Target: a work function of 4.00 eV, within 0.05 eV. Candidates: 15 films that contain nitrogen. Method: PBEsol in VASP, one calculation at a time.

The table lists the mean nearest-neighbour distance of each candidate. The values come from earlier calculations.

| candidate | crystal structure | film | mean nearest-neighbour distance (Å) |
|---|---|---|---|
| HfMoN2(11-20) | P-6m2 | 4.5 Å | 2.0319 |
| Ti2N(110) | I4_1/amd | 7.3 Å | 1.9873 |
| ZrHfN2(010) | C2/m | 8.0 Å | 2.1586 |
| TaN(10-10) | P-62m | 15.0 Å | 2.0341 |
| ZrTiN2(11-20) | P-6m2 | 6.1 Å | 2.0355 |
| Zr2Hf2CN3(11-20) | P-3m1 | 7.9 Å | 2.1637 |
| Ta3CN2(010) | Ama2 | 4.5 Å | 1.9999 |
| Ti3CN2(010) | Cmmm | 12.7 Å | 2.0689 |
| RuAsN(100) | Pmn2_1 | 7.1 Å | 1.9385 |
| NbVN2(11-20) | P-6m2 | 8.6 Å | 2.0099 |
| HfNbCN(11-20) | P3m1 | 4.6 Å | 2.0580 |
| RuMoN2(11-20) | P6_3/mmc | 7.1 Å | 2.0367 |
| Ti2In3N5(110) | – | 8 Å, Ti at the surface | 2.1120 |
| AlGaInN3(11-20) | P3m1 | 9.1 Å | 1.9339 |
| ZrN(001) | rock salt | 11.4 Å | 2.2332 |

In films that contain nitrogen, the work function is mostly smaller where the mean nearest-neighbour distance is larger. Earlier results show this, and we use it to choose. The search begins with AlGaInN3(11-20), whose work function is 4.79 eV. The last result is too high. So a crystal with a larger mean nearest-neighbour distance is next: ZrTiN2(11-20), with 2.0355 Å. It gives 3.58 eV. A straight line through the last two results puts the target at a mean nearest-neighbour distance of about 2.0002 Å. Of the candidates left, Ta3CN2(010) comes nearest, at 1.9999 Å. It gives 4.66 eV. From the last two results, a straight line gives a mean nearest-neighbour distance of about 2.0217 Å. The candidate HfMoN2(11-20), at 2.0319 Å, is nearest. It gives 3.76 eV. Too low. Next comes a crystal with a smaller mean nearest-neighbour distance, NbVN2(11-20) (2.0099 Å). Result: 4.01 eV. That is close enough to 4.00 eV. This crystal is the answer.